The task was to identify which of 12 crystals of space group I-42m has a formation energy of -0.6346 eV/atom within 0.0500 eV/atom. The formation energy was computed successively for individual candidates with r2SCAN in GPAW 26.7.0.

For all candidates, the mean atomic mass is known in advance, as listed below.

| candidate | mean atomic mass (u) |
|---|---|
| Na2SrPbS4 | 58.6 |
| Mg2AlCuSe4 | 56.9 |
| Cu2HgPbS4 | 82.9 |
| CdCu2SnTe4 | 108.6 |
| AlGaIn2Sb4 | 101.7 |
| ZrCdCu2Se4 | 80.8 |
| Mo3P | 79.7 |
| CdCu2SiTe4 | 97.2 |
| RbV2BiO6 | 49.2 |
| VAu3O4 | 88.2 |
| CdCu2GeTe4 | 102.8 |
| Zn3CdO4 | 46.6 |

Among crystals of space group I-42m, a higher mean atomic mass has mostly been found together with a higher formation energy in earlier results, and the selection of candidates was guided accordingly. The first candidate, Na2SrPbS4, gives a formation energy of -1.2113 eV/atom. Since the result is too low, ZrCdCu2Se4, whose mean atomic mass is higher at 80.8 u, was calculated next, giving -0.7522 eV/atom. A straight line through the two most recent results meets the target at a mean atomic mass near 86.5 u. The nearest remaining candidate, VAu3O4 with 88.2 u, gives -0.6572 eV/atom. This agrees with the target of -0.6346 eV/atom within the tolerance, so this crystal is the one sought, identified after three runs.